We search for the biaxial strain in the (0001) plane that brings the mean nearest-neighbour distance of Sc2GaInO6 (R3) to 2.0108 Å. The tolerance is 0.0010 Å. All runs use PBEsol in VASP 6.6.1. The runs are limited to -2.25, -1.5, -0.75 and 0 %.

A run at 0 % comes first. It gives 2.0181 Å.

The current value is too high. The next setting follows from physics, because stretching a crystal usually moves its atoms apart. We choose −1.5 %. It yields 2.0030 Å.

Drawing a straight line through the last two results gives about −0.73 %. The nearest setting we can use is −0.75 %. There the value is 2.0104 Å.

This result meets the target. The search stops after three runs.